## Selecting a crystal from crystals that contain vanadium by its density of states near the Fermi level

Goal: one of 11 crystals that contain vanadium with a density of states near the Fermi level of 1.383 states/eV per atom, within 0.020 states/eV per atom. Candidates are calculated singly with PBEsol in ABINIT. I took the structures from an earlier relaxation with PBE. The table below lists the mean atomic mass of each candidate, which is already known.

```
candidate         mean atomic mass (u)
Hf2VMoSi4 (Pmmm)                    77
TaVC2 (P-6m2)                       64
HfVN2 (Pmmn)                        64
NbVC2 (P-6m2)                       42
TiVC2 (R-3m)                        31
VB (Cmcm)                           31
Ti3VSi3Ge (Pm)                      44
TaNb2VC2 (Cm)                       74
VWC2 (P-6m2)                        65
TiVSi4 (F222)                       35
V3Pt (Pm-3n)                        87
```

The choice follows what earlier results show for crystals that contain vanadium, namely that the density of states near the Fermi level tends to rise with the mean atomic mass. The search begins with HfVN2. Its density of states near the Fermi level is 0.483 states/eV per atom. Since this falls short, the next candidate should have a higher mean atomic mass. I choose V3Pt, at 87 u, and get 1.393 states/eV per atom. This is the crystal I was looking for, so the search ends here.